To find the biaxial strain in the (001) plane that gives ZrPtSi2 (Pmn2_1) a strain normal to the plane of -1.24 % within 0.30 %, I ran PBEsol calculations in VASP. Runs are possible only at -3, -1.5, +1.5 and +3 %.

I started at +3 %, which gives -2.46 %. The value so far is too low. Since a crystal that is stretched in a plane usually gets thinner across it, the next run was +1.5 %, which gave -1.30 %. The result is within the tolerance. The search is finished after two runs.